**Selecting from crystals that contain tungsten by effective hole mass**

Among 8 crystals that contain tungsten, one with an effective hole mass of 2.233 mₑ, within 0.040 mₑ, is sought. The effective hole mass is obtained with PBEsol in VASP, one candidate per run. The calculations use geometries relaxed earlier with PBE.

Earlier calculations give the band gap for every candidate, as shown in the following table.

```
candidate	band gap (eV)
Rb2WO4 (spinel)	4.3
Li2WSnO6 (R3)	2.5
SrCaWMoO8 (I-4)	3.7
Li2ZrWO6 (R3)	3.0
Li2TiWO6 (R3)	2.9
K2WO4 (spinel)	4.7
Na4WMoO8 (F-43m)	4.4
SrCaW2O8 (I-4)	4.2
```

Among crystals that contain tungsten, a larger band gap has mostly gone with a larger effective hole mass in earlier results. The choice of candidates follows this trend. The first candidate is SrCaWMoO8, with an effective hole mass of 2.442 mₑ. Since the value is above the target, a crystal with a smaller band gap is chosen next. This is Li2TiWO6 (2.9 eV), which gives 1.889 mₑ. The value falls short of the target, so the search moves to a larger band gap. Li2ZrWO6, at 3.0 eV, gives 2.215 mₑ. This crystal meets the target, which ends the search.